At which pressure does the lattice parameter b of ZnH6C2 (P2_1/c) reach 7.3738 Å, within 0.0200 Å? We answer this with rVV10 calculations in the unnamed plane-wave code. Only a fixed set of settings can be used. These are 0, 1, 2 and 3 GPa.

Our first calculation is at 2 GPa. It yields 7.0705 Å. So far the result is too low. Because pressure usually shortens the lattice parameters, the next setting is 1 GPa. It gives 7.2090 Å. A straight line through the last two runs reaches the target at about -0.2 GPa. The nearest available setting is 0 GPa. It gives 7.3665 Å. This is close enough to 7.3738 Å. The search ends after three runs.